The target is a volume per atom of 21.4 Å³ for Ga2AsP (P3m1), within 0.1 Å³. The setting to vary is the biaxial strain in the (10-10) plane. Each run uses PET-OMat-S in UPET. Runs are possible only at -3, -2, -1 and 0 %.

First run: -2 %. Result: 21.7 Å³. The current value is too high. Physics tells us that stretching a crystal usually gives it more volume. This points to -3 %, which gives 21.4 Å³. 21.4 Å³ at -3 % meets the target. Done after two runs.